For Be (hcp), we look for the pressure that brings the elastic constant C44 to 175.7 GPa, within 0.6 GPa. Each run uses PBEsol in Quantum ESPRESSO 7.5. We can only run calculations at 0, 1.5, 3, 4.5 and 6 GPa, so those are the settings we have to work with.

We start at 0 GPa and get 166.7 GPa. Starting at an end of the range, we get a value that is too low. That leaves one direction to search in. 1.5 GPa comes next and gives 169.9 GPa.

If we draw a straight line through the last two points, it reaches the target near 4.2 GPa. We run the closest available setting, 4.5 GPa, and get 176.0 GPa. This one lands close enough to 175.7 GPa, inside the tolerance, and the search ends.